Finding the biaxial strain in the (001) plane that gives FeN (zinc blende) a chosen volume per atom

At what biaxial strain in the (001) plane does the volume per atom of FeN (zinc blende) come to 9.618 Å³, within 0.010 Å³? To answer this, we carried out PBE calculations with CP2K 2026.2. The setting can take only the values -2.4, -1.2, 0, +1.2 and +2.4 %, and no other values were available for the calculations.

The first run, at −1.2 %, gives 9.413 Å³. Our value is too low. We know that stretching a crystal usually gives it more volume, so the next setting to try is 0 %, and it yields 9.477 Å³. A straight line through the last two runs reaches the target at about +2.6 %. The nearest available setting is +2.4 %, which gives 9.616 Å³. This is within the tolerance, so the search is complete.